The pressure at which AlGa2AsP2 (P3m1) reaches the wanted mean nearest-neighbour distance

For AlGa2AsP2 (P3m1), we want a mean nearest-neighbour distance of 2.349 Å (within 0.003 Å) and ask which pressure gives it. Calculations with PET-OMat-S in UPET 0.3.1 were used to find out. The runs were limited to 0, 2, 4 and 6 GPa, so no other settings were available to us.

We started at 2 GPa and got 2.377 Å. Since pressure usually brings the atoms closer together and our value was too high, it made sense to try 6 GPa next. That run gave 2.343 Å.

The target lies between the results at 2 GPa and 6 GPa, so we tried 4 GPa, which lies between them. It gives 2.359 Å. So the search ends without a match. The results for the neighbouring settings 4 GPa and 6 GPa bracket 2.349 Å, but both are outside the tolerance. We report 6 GPa, which is closest with 2.343 Å. A straight-line estimate between the two gives about 5.2 GPa.

Here are all of the runs from this section, listed in the order they were carried out.

| pressure (GPa) | mean nearest-neighbour distance (Å) |
|---|---|
| 2 | 2.377 |
| 6 | 2.343 |
| 4 | 2.359 |